## Finding the strain along a shortest lattice vector under uniaxial stress that gives WSeS (single layer) the wanted band gap

This entry searches for the strain along a shortest lattice vector under uniaxial stress at which the band gap of WSeS (single layer) is 2.044 eV, allowing 0.008 eV. GFN1-xTB calculations in tblite 0.8.0 supply the values. The calculations can be set up at 0, +0.75, +1.5 and +2.25 %, and at no other settings.

The first run, at +1.5 %, gives 1.990 eV.

The value is too low, but one point does not show the direction. I try +0.75 % next, which gives 2.042 eV.

That is close enough to the target of 2.044 eV, and the search stops after two runs.